The aim is to find, among 15 crystals that contain potassium, one with an effective hole mass of 0.71 mₑ, to within 0.04 mₑ. Candidates are calculated one after another with PBEsol, using FLEUR MaX-R8.1.

Here are the band gaps of all candidates, taken from earlier calculations.

```
candidate	band gap (eV)
K2BrCl (P4/mmm)	4.6
KLi3I4 (Pm-3m)	3.6
KScTe2 (R-3m)	0.7
K4ICl3 (Pm-3m)	4.5
KLaTe2 (R-3m)	1.5
KCl (rock salt)	5.1
K2TlBiCl6 (Fm-3m)	1.7
KLaS2 (R-3m)	2.5
K4Br3Cl (Im-3m)	4.2
CsKZnSe2 (P-4m2)	0.7
CsKCdSe2 (P-4m2)	0.9
KNaAl2Te4 (I422)	1.4
K4I3Cl (Pm-3m)	4.0
KInSe2 (R-3m)	1.1
KInSe2 (I4/mcm)	1.7
```

Among crystals that contain potassium, a larger band gap has mostly gone with a larger effective hole mass in earlier results. The search uses this to pick candidates.

For K2TlBiCl6, the first candidate, the result is 0.17 mₑ. Below the target. Next is KLi3I4, with a band gap of 3.6 eV, which is larger. The calculation gives 0.72 mₑ. That matches the target 0.71 mₑ within the tolerance, and the search ends after two runs.